### Which biaxial strain in the (001) plane brings Zr5Te4 (I4/m) to the wanted density

I searched for the biaxial strain in the (001) plane at which the density of Zr5Te4 (I4/m) is 7.57 g/cm³, give or take 0.02 g/cm³, using PBEsol in SIESTA. For the setting itself, the options are limited to -4.5, -3, -1.5 and 0 %.

The run at -4.5 % came first, with 7.70 g/cm³. With the current value too high, and given that stretching a crystal usually lowers its density, the sensible next step was -1.5 %. It produced 7.43 g/cm³. Going by a straight line through the last two points, about -3.1 % should hit the target. The nearest setting, -3 %, gave 7.57 g/cm³. This lands close enough to the target of 7.57 g/cm³, and the search ended after three runs.